**Determination of the pressure at which Sr2MgTeO6 (P4/mmm) attains a target mean nearest-neighbour distance**

The aim is to find the pressure at which the mean nearest-neighbour distance of Sr2MgTeO6 (P4/mmm) equals 2.0410 Å to within 0.0010 Å. Calculations were performed with r2SCAN in the unnamed plane-wave code. Within this data set, the setting takes the values 0, 2, 4 and 6 GPa only.

A first run was made at 6 GPa. It gives 2.0342 Å. The result is too low. The side of the next step is fixed by the fact that pressure usually brings the atoms closer together, and the run at 4 GPa gave 2.0410 Å. The deviation from the target of 2.0410 Å is within the tolerance, and the search ends after two runs.